**Dependence of the volume per atom of Ta2O5 (Pmmn) on strain along [010] under uniaxial stress**

The strain along [010] under uniaxial stress required for Ta2O5 (Pmmn) to have a volume per atom of 14.15 Å³, within a tolerance of 0.01 Å³, is found through a series of PBE calculations in SIESTA. Runs can be carried out at -1.5, -0.75, 0, +0.75 and +1.5 %, and at no other setting.

Starting at +0.75 %, the calculation returns 14.18 Å³. The value obtained so far is too high. Since stretching a crystal usually gives it more volume, the next run uses 0 %, which gives 14.14 Å³. With the result inside the tolerance, the search is complete after two runs. The runs, interpolated, indicate that 14.15 Å³ is met exactly at about +0.188 %.